# Finding a crystal with a chosen Young's modulus among crystals that contain titanium

Out of 15 crystals that contain titanium, we look for one with a Young's modulus of 400.08 GPa, within 10.00 GPa, and compute the Young's modulus one candidate at a time with PET-OMAD-S in UPET.

Earlier calculations already give the mean nearest-neighbour distance of each candidate, so we list them here.

```
candidate	structure	mean nearest-neighbour distance (Å)
Ti3WSi8	Amm2	2.477
Ti3Pt	Pm-3n	2.563
TiN	rock salt	2.101
Ti2BeRu	P4/mmm	2.599
HfTiSi4	F222	2.583
Ti4NbN5	Immm	2.104
TiNiGe	half-Heusler	2.422
Ti3GaC2	P6_3/mmc	2.205
Hf2TiC3	P-3m1	2.243
Ti3VC2N2	R3m	2.086
TiW6	Fmmm	2.725
TiVMo	Imma	2.653
Ti2TaB6	R-3m	1.956
Ba2ZrTiO6	Amm2	2.119
TiMoN2	P4/mmm	2.123
```

Earlier results for crystals that contain titanium show that those with a larger mean nearest-neighbour distance mostly have a lower Young's modulus. We use that to pick which candidate to try.

Our first calculation, for Ba2ZrTiO6, gives a Young's modulus of 206.25 GPa.

The result is below the target, so we go for a smaller mean nearest-neighbour distance. With Ti2TaB6, at 1.956 Å, we get 535.13 GPa.

Fitting a straight line to the last two results, we land at a mean nearest-neighbour distance of roughly 2.023 Å. Among those left, Ti3VC2N2 is closest with 2.086 Å, and it gives 407.14 GPa.

So this is the crystal we are looking for, and we stop after three runs.